Calculations with r2SCAN+D3(BJ), carried out in VASP 6.6.1 for one candidate after another, are used to find which of 14 crystals that contain niobium has a formation energy of −1.0880 eV/atom within 0.0200 eV/atom. The table below lists the mean atomic mass of each candidate, which is already known.

```
candidate          mean atomic mass (u)
NbBSe (R-3m)                         61
Nb2W2SeS7 (P3m1)                     71
NbTeS (R3m)                          84
NbS2 (R3m)                           52
NbReWMoS8 (Pmm2)                     68
NbI2Cl2 (Immm)                       84
NbMo3S8 (Imm2)                       53
NbTe2 (CdI2 type)                   116
NbF5 (I4/m)                          31
Nb2Mo2SeS7 (P3m1)                    57
NbSe2 (R3m)                          84
NbW3TeSe4S3 (Cm)                     99
TaNbMo2S8 (Pm)                       60
NbW3S8 (Cm)                          75
```

In the search that follows, one guide is the trend seen earlier for crystals that contain niobium: where the mean atomic mass is higher, the formation energy is mostly higher as well. For NbTeS, the first candidate, the calculation gives −0.8787 eV/atom. Being too high, the value points to a lower mean atomic mass. Accordingly, Nb2W2SeS7 (71 u) is calculated next, giving −1.0607 eV/atom. A linear estimate from the two latest results places the target near a mean atomic mass of 69 u. Among the remaining candidates, NbReWMoS8 (68 u) is closest, and its result is −0.9461 eV/atom. The result for NbReWMoS8 moved away from the target, against the rule of thumb, so the mean atomic mass is evidently not all that counts. The search therefore continues. Since the value exceeds the target, the search moves to NbBSe, whose mean atomic mass of 61 u is lower. Its result is −0.9305 eV/atom. Against expectation, the calculation for NbBSe leads away from the target. Since the mean atomic mass does not account for everything, more candidates have to be tried. With the last value too high, Nb2Mo2SeS7 is taken next, as its mean atomic mass (57 u) is lower. The calculation yields −1.0987 eV/atom. Here the target of −1.0880 eV/atom is met, and the crystal in question has been found after five runs.